For SiSn (C2/c), the biaxial strain in the (001) plane is sought at which the volume per atom comes to 27.27 Å³, with a tolerance of 0.03 Å³. Each run is a PBE calculation in VASP. Calculations are available only at -1, -0.5, 0, +0.5 and +1 %.

The first run, at 0 %, gives 27.42 Å³.

It is known that stretching a crystal usually gives it more volume. Given a result that is too high, the search continued with -0.5 %, which gave 27.27 Å³. With this result inside the tolerance, the search is complete.